SevenNet-0 calculations with SevenNet 0.13.0 locate the strain along [001] under uniaxial stress giving Ga2CdTe4 (I-4) a uniaxial stress of 0.27 GPa (tolerance 0.03 GPa). The accessible settings are restricted to -1.5, -0.75, +0.75 and +1.5 %.

The first run, at -0.75 %, gives -0.15 GPa. Because more stretching needs more tensile stress, a value that is too low points to +1.5 %. It gives 0.28 GPa. With this result within tolerance, the search for 0.27 GPa ends. Interpolated, the setting for exactly 0.27 GPa is about +1.448 %.